# Finding the strain along [1-100] under uniaxial stress that gives Lu2ScGaO6 (P-6m2) its wanted effective hole mass

This search targets an effective hole mass of 1.312 mₑ, within 0.005 mₑ, for Lu2ScGaO6 (P-6m2). The variable is the strain along [1-100] under uniaxial stress, and LDA calculations in VASP supply each value. We restrict the runs to 0, +1.5, +3 and +4.5 %, and no intermediate settings are computed.

We begin at 0 % and obtain 1.404 mₑ.

With the first run at the edge of the range and its value too high, every remaining candidate lies on one side. The search turns to +1.5 % and obtains 1.392 mₑ.

A further step in the same direction, to +3 %, follows and gives 1.342 mₑ.

The linear estimate from the last two runs points to about +3.9 %. We run the nearest available setting, +4.5 %, and obtain 1.309 mₑ.

The search ends at +4.5 %, where 1.309 mₑ meets the target after four runs.